The band gap across crystals of space group Cm and the search for a match

The question here is which of 11 crystals of space group Cm has a band gap of 0.56 eV to within 0.10 eV. We calculate the band gap candidate by candidate with AM05, using SIESTA. The crystal structures had been relaxed with PBEsol before these calculations. The table below gives the mean atomic mass of each candidate, which is known beforehand.

| candidate | mean atomic mass (u) |
|---|---|
| Ge2BiSbSe5 | 97 |
| ScAl2GaN4 | 28 |
| RbKY2Cd2As4 | 83 |
| Zr3Hf5N8 | 80 |
| GaInSb2 | 107 |
| Si2Ge3C | 48 |
| FeCo3Ni6Ru2 | 66 |
| ZrTiO4 | 34 |
| Ga2AsP | 61 |
| Zn5Se2S3 | 58 |
| Al6Pt6W | 117 |

For crystals of space group Cm, earlier results indicate that the band gap is mostly smaller where the mean atomic mass is higher. We rely on this when choosing candidates.

For ScAl2GaN4, the first candidate, we obtain 3.10 eV.

To bring the result down, we pick a crystal with a higher mean atomic mass, namely Ge2BiSbSe5 (97 u), and obtain 0.23 eV.

A straight line through the last two results puts the target at a mean atomic mass of about 89 u. Of the candidates left, RbKY2Cd2As4 comes nearest, with 83 u, and it gives 0.75 eV.

At this point the search ends without a match. Going by the results so far and the rule that guided the search, the crystal we are looking for should have a mean atomic mass between 83 u and 97 u, yet none of the untried candidates falls in that range. The closest we came was RbKY2Cd2As4, with 0.75 eV.